Adjusting biaxial strain in the (100) plane to reach a chosen in-plane stress in Sb4Te3S3 (C2/m)

Here the biaxial strain in the (100) plane is varied until the calculated in-plane stress of Sb4Te3S3 (C2/m) lies within 0.1 GPa of 1.1 GPa. All runs use PBE+D3(BJ) in CP2K 2026.2. No runs can be made between the listed settings, which are -1.5, -0.75, +0.75 and +1.5 %.

A first calculation at -0.75 % yields -0.6 GPa. The value obtained so far is too low. Because more stretching needs more tensile stress, the search moves to +0.75 %, which gives 0.6 GPa.

Following a straight line through the previous two runs, the target should lie near +1.38 %. The nearest setting that can be used is +1.5 %, and it yields 1.1 GPa. After three runs, the setting +1.5 % gives 1.1 GPa, close enough to 1.1 GPa to end the search.